### Crystal selection by effective electron mass among crystals that contain aluminium

The question is which of 13 crystals that contain aluminium has an effective electron mass equal to 0.197 mₑ to within 0.020 mₑ. Candidates are calculated one after another with LDA, using FLEUR MaX-R8.1. Structural relaxation was performed separately, with PBE. Earlier calculations give the following values of minimum direct gap for the candidates.

```json
[
  {"candidate": "ScAl2BiO6", "structure": "R3", "minimum direct gap (eV)": 2.983},
  {"candidate": "Sc2AlN3", "structure": "P-3m1", "minimum direct gap (eV)": 1.747},
  {"candidate": "ScAlInN3", "structure": "Imm2", "minimum direct gap (eV)": 1.841},
  {"candidate": "AlN", "structure": "zinc blende", "minimum direct gap (eV)": 4.023},
  {"candidate": "Al3SbAs2", "structure": "P3m1", "minimum direct gap (eV)": 0.423},
  {"candidate": "AlInO3", "structure": "R3m", "minimum direct gap (eV)": 2.165},
  {"candidate": "LaAl2BiO6", "structure": "Imm2", "minimum direct gap (eV)": 3.108},
  {"candidate": "AlIn2N3", "structure": "P-3m1", "minimum direct gap (eV)": 0.968},
  {"candidate": "AlInO3", "structure": "R3c", "minimum direct gap (eV)": 2.186},
  {"candidate": "LaLuAl2O6", "structure": "Imm2", "minimum direct gap (eV)": 4.382},
  {"candidate": "AlIn3O6", "structure": "R3", "minimum direct gap (eV)": 1.582},
  {"candidate": "Al2O3", "structure": "R-3c", "minimum direct gap (eV)": 5.795},
  {"candidate": "Al2SbAs", "structure": "P-4m2", "minimum direct gap (eV)": 0.582}
]
```

Selection rule, valid for crystals that contain aluminium: a larger minimum direct gap mostly indicates a larger effective electron mass, according to earlier results.

1. Run 1, ScAl2BiO6: 0.624 mₑ.
2. To lower the result, Al3SbAs2 is chosen, whose minimum direct gap is smaller (0.423 eV). Its value is 0.077 mₑ.
3. Joining the last two results by a straight line gives a minimum direct gap of about 0.985 eV for the target. The closest candidate left is AlIn2N3, at 0.968 eV, which yields 0.126 mₑ.
4. The two most recent results, on a straight line, reach the target at a minimum direct gap of approximately 1.758 eV. Calculated next: Sc2AlN3 (1.747 eV), with 0.302 mₑ.
5. Linear estimate: target at minimum direct gap ≈ 1.282 eV. Nearest remaining candidate: AlIn3O6, minimum direct gap 1.582 eV. Result: 0.189 mₑ.

The value lies within the tolerance around the target of 0.197 mₑ, so this crystal is the one sought.